This section records a search for the biaxial strain in the (0001) plane at which the effective hole mass of WMoSe4 (P-6m2) equals 0.781 mₑ to within 0.010 mₑ. All runs used vdW-DF in SIESTA. The crystal structures come from an earlier relaxation with PBE+D3(BJ). The answer has to come from runs at -1.6, -0.8, 0, +0.8 and +1.6 %, as I cannot run at any other setting.

I started at -0.8 %, which gives 0.925 mₑ. The value is too high. With a single run the direction is not yet clear, so I tried -1.6 % next, which gives 0.986 mₑ. The linear estimate from the last two runs is about +1.09 %. I used +0.8 %, the nearest setting available, and it gives 0.816 mₑ. Drawing a straight line through the last two points puts the target at about +1.29 %. At +1.6 %, the closest available setting, the result is 0.775 mₑ. That result lies close enough to the target of 0.781 mₑ, and the search stops after four runs.